## Adjusting the pressure to set the band gap of Al4TeSeS2 (P3m1)

To find the pressure for which the band gap of Al4TeSeS2 (P3m1) equals 0.50 eV within 0.03 eV, we run a series of LAK calculations in VASP. The geometries were taken from an earlier relaxation carried out with r2SCAN+D3(BJ). We can run calculations at 0, 1.5, 3 and 6 GPa, and at no other settings.

Our first run is at 0 GPa and gives 1.02 eV. Next came 3 GPa, which gave 0.74 eV. It was chosen because the first run, made at the outermost setting, had produced a value that was too high, leaving only the settings on one side. A linear estimate from the last two results puts the target near 5.6 GPa. We therefore run at 6 GPa, the closest available setting, and obtain 0.50 eV. Since this lies within the tolerance, no further runs are needed.